In this part we want to find the strain along [11-20] under uniaxial stress at which the volume per atom of MgZnCd2S4 (P3m1) reaches 23.95 Å³, within 0.01 Å³. To answer this we ran calculations with PET-OMat-S in UPET. The calculations could be done at -0.8, 0, +0.8 and +1.6 % only.

At −0.8 %, the result is 23.81 Å³. Our current value is too low. From physics we expect that stretching a crystal usually gives it more volume. Following that, we chose 0 %, and it gave 23.88 Å³.

Drawing a straight line through the last two results puts the target near +0.80 %, so we ran the closest available setting, +0.8 %, and got 23.95 Å³. We stopped here, since this result is within the tolerance. In total the search took three runs.